The question is at which biaxial strain in the (001) plane the Fermi velocity of TaW2Mo (P2/m) reaches 7.49 ×10⁵ m/s, within 0.02 ×10⁵ m/s. Calculations with PBEsol in GPAW 26.7.0 answer it. Calculations are available only at 0, +0.75, +1.5 and +2.25 %, so the answer must be chosen from these settings.

In the first run, at +2.25 %, the value obtained is 7.24 ×10⁵ m/s. A value below the target at the extreme first setting leaves only the settings on one side. Of these, +0.75 % comes next and yields 7.49 ×10⁵ m/s. With this result inside the tolerance, the search stops.